Finding a target electron affinity among films that contain silicon

Target: an electron affinity of 2.0 eV, within 0.1 eV, among 9 films that contain silicon. Calculations are PBE in CP2K, one candidate per run. I used structures relaxed beforehand with LDA.

From earlier calculations I already have the band gap of each candidate:

```
candidate      crystal structure             film  band gap (eV)
Si2GeC(11-20)               P3m1            3.4 Å          0.620
Mg4SiGe(101)              P4/mmm            7.2 Å          0.641
ZrSiO4(110)             I4_1/amd            4.6 Å          4.036
MgSiO3(10-11)                R-3            7.8 Å          3.331
Si2GeN4(010)              P2_1/m            4.4 Å          0.705
Si3Ge2C(100)               I-4m2            3.6 Å          0.197
TiSiO4(010)                 Cmmm            9.4 Å          0.585
SiO2(001)               P4_12_12            8.6 Å          3.783
Si2GeSn(100)                Pmma  6.0 Å, H-capped          0.831
```

Earlier results for films that contain silicon show that those with a larger band gap mostly have a smaller electron affinity. I use this to choose the next candidate.

Candidate 1 is Si3Ge2C(100). Result: 4.3 eV.

Too high. I moved to MgSiO3(10-11), whose band gap is larger (3.331 eV), and got 2.1 eV.

Good enough: this crystal meets the target, and it took two runs.